The task is to find the strain along [1-100] under uniaxial stress that brings the band gap of Si3Ge3N8 (P-6) to 2.948 eV, within 0.010 eV. Each run is a calculation with PBEsol in VASP 6.6.1. Calculations are available only at the following settings: -1.5, 0, +1.5 and +3 %.

The search starts at -1.5 %, which gives 3.097 eV. The value from the first run is too high. That run used the outermost setting, so nothing lies further in that direction. We therefore turn to +1.5 %, and obtain 2.945 eV. This is within the tolerance. No further run is needed. An interpolation between the runs places the exact value of 2.948 eV at about +1.44 %.